Ga3InSb4 (R3m): matching a target lattice parameter a by varying the pressure

The question was at which pressure the lattice parameter a of Ga3InSb4 (R3m) reached 4.3558 Å, within 0.0100 Å. We answered it with PBE calculations in the unnamed plane-wave code. We could run the calculations at 0, 2, 4 and 8 GPa and at no other settings.

First we tried 0 GPa. That gave 4.4733 Å. Pressure usually shortens the lattice parameters. The value so far was too high, so this fixed the side to search. We ran 2 GPa and obtained 4.4074 Å.

We drew a straight line through the last two results. It hit the target near 3.6 GPa. We ran the closest setting, 4 GPa, and got 4.3534 Å. This lay within the tolerance of the target, so we stopped.

The table below lists all runs in the order they were made.

| pressure (GPa) | a (Å) |
|---|---|
| 0 | 4.4733 |
| 2 | 4.4074 |
| 4 | 4.3534 |